The task is to find, among 11 crystals of space group Fm-3m, one with a Debye temperature of 476.58 K, to within 20.00 K. Each candidate needs its own LDA calculation in SIESTA 5.4.2.

For each candidate you already know the mean atomic mass, as listed here.

| candidate | mean atomic mass (u) |
|---|---|
| Li3In | 33.9 |
| SrCaTi2O6 | 31.9 |
| Cs2CdPbI6 | 134.7 |
| Cs2NbSbO6 | 57.6 |
| Ba2LiBrO6 | 45.7 |
| Ba2NaBrO6 | 47.4 |
| KBa2BrO6 | 49.0 |
| Sr2CaMoO6 | 40.7 |
| Sr2SiGeO6 | 37.2 |
| Sr2VAlO6 | 34.9 |
| Nb3Ag | 96.6 |

Among crystals of space group Fm-3m, those with a higher mean atomic mass mostly have a lower Debye temperature in earlier results, and this guides our choice.

1. The first candidate is Sr2SiGeO6, and its Debye temperature comes out as 759.13 K.
2. The result lies above the target. You move to a higher mean atomic mass and pick Nb3Ag (96.6 u), which yields 268.01 K.
3. Since the value falls short of the target, KBa2BrO6 comes next, with a lower mean atomic mass of 49.0 u. It gives 404.03 K.
4. To raise the value, you take Sr2CaMoO6, with a lower mean atomic mass (40.7 u), and obtain 474.58 K.

That matches the target of 476.58 K, and the search ends after four runs.